The search varies the biaxial strain in the (001) plane until the volume per atom of FeNiPt2 (Cmmm) matches 13.23 Å³ within 0.02 Å³, using PBEsol in VASP. Only the settings -1, 0, +1 and +2 % are available for this search.

The initial setting is −1 %, and the result is 12.92 Å³. The current value is too low. It is known that stretching a crystal usually gives it more volume. This points the search to +1 %, and the run there gives 13.23 Å³. This lies within the tolerance, so the search stops here.